Crystals of three elements screened for maximum zone-centre phonon frequency without LO shift

Among 13 crystals of three elements, I searched for one with a maximum zone-centre phonon frequency without LO shift of 206 cm⁻¹, within 10 cm⁻¹. The calculations used rev-vdW-DF2 in CP2K, one candidate per run. Earlier calculations give the mean nearest-neighbour distance of each candidate. Here they are:

| candidate | structure | mean nearest-neighbour distance (Å) |
|---|---|---|
| YSc2N3 | Immm | 2.27 |
| ZnCdSe2 | P-4m2 | 2.54 |
| TaMoN | P4/nmm | 2.18 |
| HfSnS4 | P-3m1 | 2.58 |
| Zn4Se3S | P-43m | 2.42 |
| SnBrCl | Cmmm | 2.91 |
| TiNiSn | half-Heusler | 2.58 |
| SrHfO3 | cubic perovskite | 2.22 |
| BaAlGe | P-6m2 | 2.89 |
| Nb2SnS6 | P-3m1 | 2.52 |
| HfNbS4 | P2/m | 2.50 |
| GeSnP2 | I-42d | 2.50 |
| PtSnS4 | P3m1 | 2.51 |

The choice was guided by earlier results for crystals of three elements. In those, a larger mean nearest-neighbour distance mostly came with a lower maximum zone-centre phonon frequency without LO shift.

I started with SrHfO3, which gives 558 cm⁻¹.

Too high, so I picked BaAlGe, whose mean nearest-neighbour distance is larger at 2.89 Å. Its result is 327 cm⁻¹.

That is too high. So the next candidate has a larger mean nearest-neighbour distance: SnBrCl, at 2.91 Å. It gives 207 cm⁻¹.

So this is the crystal that meets 206 cm⁻¹.